This section follows a search among 14 films that contain arsenic for an ionisation energy of 5.395 eV, within 0.040 eV, in which the candidates are calculated one at a time with RPBE in VASP. The crystal structures used here had been relaxed beforehand with PBEsol.

As a starting point, the following table lists the band gap for each candidate, as known from earlier calculations.

| candidate | crystal structure | film | band gap (eV) |
|---|---|---|---|
| AlAs(110) | zinc blende | 6.0 Å | 0.3 |
| Ga3Sb2As(100) | Imm2 | 8.4 Å | 0.8 |
| Al2InAsP2(11-20) | P3m1 | 8.0 Å | 1.4 |
| AlBSbAs(11-20) | R3m | 3.8 Å | 1.3 |
| Al5As2P3(100) | Imm2 | 7.9 Å | 1.3 |
| CdSnAs2(11-20) | R-3m | 4.0 Å | 1.2 |
| GaAs(110) | zinc blende | 10.1 Å | 0.8 |
| BaCa2As2(100) | Cmc2_1 | 9.3 Å | 0.6 |
| ZnSiAs2(110) | I-42d | 7.9 Å | 0.6 |
| Ga2SbAs(11-20) | R3m | 8.3 Å | 0.8 |
| InAs(110) | zinc blende | 6.4 Å | 0.4 |
| Al2AsP(11-20) | R3m | 7.9 Å | 1.3 |
| GaBAs2(11-20) | R3m | 3.7 Å | 1.4 |
| AlGaAsN(11-20) | P3m1 | 7.1 Å | 0.6 |

Earlier results for films that contain arsenic show that those with a larger band gap mostly have a higher ionisation energy as well, and this guides the choice among the candidates.

1. The search starts with BaCa2As2(100), and the result is 2.938 eV.
2. The value is below the target, and the next candidate is therefore Al2InAsP2(11-20), whose band gap of 1.4 eV is larger. Its result is 5.383 eV.

That agrees with 5.395 eV within the tolerance, so this crystal is the one we were looking for.